Selecting from crystals that contain antimony by their elastic constants C12

Calculations with MACE-MPA-0, carried out in MACE for one candidate after another, are used to find which of 16 crystals that contain antimony has an elastic constant C12 of 75.44 GPa within 4.00 GPa. Values of the mean nearest-neighbour distance, known from earlier calculations, are available for all candidates and are gathered below.

```
candidate	structure	mean nearest-neighbour distance (Å)
MnCu3Sb2	P4mm	2.646
FeNiSb	P-62m	2.541
YSc2Al2Sb5	R3m	2.905
Zr6InCoSb	P-62m	2.821
Ca2CuSbO4	P4/mmm	2.194
CeTi2Sn2Sb	P4mm	2.970
TaFeSb	half-Heusler	2.557
In3AgSb2Se2	P-4m2	2.750
BSbAsP	R3m	2.162
Ga3In2Sb5	R3m	2.731
LiTiSnSbO6	R3	2.039
In4SbAsP2	P-4m2	2.646
Lu4CoNiPt2Sb4	R3m	2.720
NaSbS2	R-3m	2.830
In2AuSb3	P-3m1	2.931
Li2PbSb2O7	I4/mmm	2.066
```

In the search that follows, one guide is the trend seen earlier for crystals that contain antimony: where the mean nearest-neighbour distance is larger, the elastic constant C12 is mostly lower.

The first candidate is CeTi2Sn2Sb, whose elastic constant C12 comes out at 59.54 GPa. Since the value falls short of the target, the search moves to Zr6InCoSb, whose mean nearest-neighbour distance of 2.821 Å is smaller. Its result is 77.53 GPa. This crystal is the one sought, and the search ends after two runs.